The goal is to find the pressure that brings the lattice parameter a of Li3Sb (P6_3/mmc) to 4.51 Å, with a tolerance of 0.01 Å. Each run is a PBE calculation in GPAW 26.7.0. The settings you can choose from are 0, 1.5, 3 and 4.5 GPa, and nothing in between can be run.

Our first run is at 0 GPa. The result is 4.69 Å. At this point the result is too high, and pressure usually shortens the lattice parameters. The search therefore continues with 1.5 GPa, which yields 4.62 Å. The linear estimate from the last two runs is about 3.9 GPa. Of the available settings, 4.5 GPa is nearest. It gives 4.51 Å. The run at 4.5 GPa gives 4.51 Å and so meets the target. We needed three runs to get here.